# Looking among crystals of space group P4mm for a given maximum zone-centre phonon frequency without LO shift

To find a crystal with a maximum zone-centre phonon frequency without LO shift of 217.7 cm⁻¹, within 3.0 cm⁻¹, among 10 crystals of space group P4mm, we calculate the maximum zone-centre phonon frequency without LO shift of the candidates one by one, with EAM in LAMMPS 22 Jul 2025.

From earlier calculations we already know the volume per atom of every candidate. They are collected here.

```
candidate   volume per atom (Å³)
Fe2Ag3Pd3                 14.949
CoNi2Cu                   11.171
Fe2CoNi                   11.367
Mg3Ag13                   17.907
CoCu2Ag3                  14.604
Au5Pt3                    16.340
Fe2Co3Pd3                 12.742
Co2Cu4PdPt                12.371
Co3NiCu5Pt                11.676
Fe3Cu5                    11.897
```

For crystals of space group P4mm, earlier results suggest that where the volume per atom is larger, the maximum zone-centre phonon frequency without LO shift is mostly lower. That points us toward the next candidate. We start with Au5Pt3, which gives 137.2 cm⁻¹. The result falls short of the target. Next comes Fe2Co3Pd3, with a smaller volume per atom of 12.742 Å³, and it gives 279.8 cm⁻¹. From a linear estimate based on the last two results, the target lies at a volume per atom of about 14.309 Å³. The nearest remaining candidate, CoCu2Ag3 with 14.604 Å³, gives 240.7 cm⁻¹. If we draw a straight line through the last two results, the target falls at a volume per atom of roughly 15.699 Å³. The closest candidate left is Fe2Ag3Pd3, at 14.949 Å³, which yields 216.3 cm⁻¹. With this crystal the target of 217.7 cm⁻¹ is met, and the search ends after four runs.